We determine the strain along [001] under uniaxial stress at which the volume per atom of ScAlGa4N6 (Cm) reaches 11.97 Å³ to within 0.01 Å³, using PBE calculations in the unnamed code. The settings considered here are limited to -3.6, -2.4, -1.2 and 0 %.

An initial run at -2.4 % yields 11.90 Å³.

The result to date is too low. It is established that stretching a crystal usually gives it more volume, so the search continues with 0 %, for which a value of 12.03 Å³ is obtained.

A linear estimate based on the last two runs places the target near -1.1 %. The closest setting available is -1.2 %, which yields 11.96 Å³.

Agreement with 11.97 Å³ is thus achieved within the tolerance, concluding the search after three runs.